# Selection of a crystal by minimum optical phonon frequency among crystals of space group P-4m2 that contain selenium

The task is to find which of 9 crystals of space group P-4m2 that contain selenium has a minimum optical phonon frequency of 90 cm⁻¹, within 3 cm⁻¹. The minimum optical phonon frequency is calculated for one candidate at a time with MACE-MPA-0 in MACE.

For all candidates the mean atomic mass is available in advance:

\begin{tabular}{lr}
\hline
candidate & mean atomic mass (u) \\
\hline
TiNbSe4 & 76.11 \\
Hg2TeSe & 151.94 \\
Cu2SeO & 55.52 \\
In3AgSe2N2 & 79.79 \\
Ga3CuAs2Se2 & 72.56 \\
Li2VSe2 & 44.55 \\
Zn2TeSe & 84.33 \\
Mg2SeS & 39.91 \\
Cd2TeSe & 107.85 \\
\hline
\end{tabular}

Earlier results show that minimum optical phonon frequencies of crystals of space group P-4m2 that contain selenium mostly fall as their mean atomic masses rise. The choice of candidates follows this.

First run: Zn2TeSe, with a minimum optical phonon frequency of 55 cm⁻¹.

Since the value is below the target, Li2VSe2 is chosen next for its lower mean atomic mass of 44.55 u. It yields 88 cm⁻¹.

The result matches the target, which identifies this crystal as the one sought and ends the search.